NaLaZr2O6 (Pmma): locating a target mean nearest-neighbour distance as a function of biaxial strain in the (010) plane

The biaxial strain in the (010) plane at which the mean nearest-neighbour distance of NaLaZr2O6 (Pmma) reaches 2.1908 Å, within 0.0010 Å, is determined from CHGNet 0.3.0 calculations performed with the chgnet package. Runs could be performed at 0, +1.2, +2.4 and +3.6 % only.

The first run, at +1.2 %, gives 2.1710 Å. The current value was too low. Given that stretching a crystal usually moves its atoms apart, a run at +2.4 % was carried out, and 2.1804 Å was found.

The target is estimated at roughly +3.7 % by a straight line through the last two points. The calculation is performed at the nearest available setting, +3.6 %, giving 2.1913 Å. The target of 2.1908 Å is thus met within the tolerance, and no further runs were required.

The calculations described above are collected below, ordered as they were performed.

```
strain (%)	mean nearest-neighbour distance (Å)
1.2	2.1710
2.4	2.1804
3.6	2.1913
```